Goal: a minimum direct gap of 6.118 eV, within 0.200 eV, among 13 crystals that contain germanium. Candidates are run singly with HSEsol in VASP. Before the calculations, each structure was relaxed with r2SCAN. Candidates and their mean atomic mass, known beforehand:

| candidate | structure | mean atomic mass (u) |
|---|---|---|
| SiGe | wurtzite | 50.4 |
| Zr2GeO6 | I4/mmm | 39.0 |
| CsLaGe2O6 | P4/mmm | 51.3 |
| Si11Ge5 | Pm | 42.0 |
| GeSnO4 | P6_3mc | 42.6 |
| Ga2GeS | I-42d | 61.0 |
| GeC | wurtzite | 42.3 |
| Sc2TiGeO7 | Cm | 29.3 |
| Hf2TiGeO8 | Cm | 50.5 |
| Cu2GeS3 | Cc | 49.3 |
| SiGe5N8 | Pm | 35.9 |
| GeC3O8 | C2 | 19.7 |
| SiGe5 | P3m1 | 65.2 |

Among crystals that contain germanium, a higher mean atomic mass has mostly gone with a smaller minimum direct gap in earlier results. The search uses this to choose candidates.

1. Candidate one, GeSnO4, yields 4.011 eV.
2. The result is below target. Next is SiGe5N8, with a lower mean atomic mass of 35.9 u, giving 4.065 eV.
3. The value is too low. GeC3O8, whose mean atomic mass is lower at 19.7 u, gives 6.442 eV.
4. The result is above target. Next is Sc2TiGeO7, with a higher mean atomic mass of 29.3 u, giving 5.981 eV.

That meets the target within the tolerance. This crystal is the one sought, and the search ends here.